### HfGe3O8 (Immm): adjusting strain along [010] under uniaxial stress to reach a set transverse strain

Goal: a transverse strain of 0.158 % (within 0.030 %) for HfGe3O8 (Immm), reached by changing the strain along [010] under uniaxial stress. Calculations were done with PBEsol in GPAW. Runs were only possible at -1.5, -0.75, +0.75 and +1.5 %.

Starting at +0.75 %, we obtained -0.135 %.

Because a crystal that is stretched in one direction usually shrinks across it and the last result was too low, the next setting followed directly: -1.5 %. Its run gave 0.297 %.

The last two runs, joined by a straight line, pointed to about -0.78 %. The next run was at -0.75 %, the nearest available setting, and gave 0.144 %.

That result met the target of 0.158 %, and no further runs were made.